This search looks for the pressure that brings the density of Zn2SeS (R3m) to 4.941 g/cm³ within 0.010 g/cm³. All runs use r2SCAN in VASP. At present, the calculations can be carried out at 0, 1.5, 3 and 4.5 GPa only.

A first run at 0 GPa comes out at 4.757 g/cm³. So far the result is too low. It is known that pressure raises the density. Following this, the search moves to 1.5 GPa and obtains 4.853 g/cm³.

Following a linear estimate from the last two results, the target lies near 2.9 GPa, so the next run is at 3 GPa. It gives 4.944 g/cm³. Being within the tolerance, this result concludes the search.